This section concerns the biaxial strain in the (110) plane needed for the volume per atom of CdS (zinc blende) to reach 24.626 Å³, within a tolerance of 0.030 Å³. I ran PBEsol calculations in VASP at successive settings. Calculations can be carried out only at the following settings: -0.75, 0, +0.75 and +1.5 %.

I began at 0 % and obtained 24.805 Å³.

Given that stretching a crystal usually gives it more volume, and that the value so far was too high, the appropriate next setting was −0.75 %. At this setting I found 24.627 Å³. With this value inside the tolerance, I stopped the search after two runs in total.